Target for Y2Al2SiGe (Amm2): a lattice parameter c of 10.0680 Å, within 0.0200 Å. I change the pressure and calculate each setting with PET-OMAD-S in UPET. The settings open to me are 0, 4, 8 and 16 GPa, and nothing else.

Run 1 at 0 GPa: 10.2319 Å.

The current value is too high, and pressure usually shortens the lattice parameters. That points me to 8 GPa, which came out at 9.9467 Å.

The linear estimate from the last two runs is about 4.6 GPa. I used 4 GPa, the closest setting, and got 10.0761 Å.

This is within tolerance, so the search ends after three runs.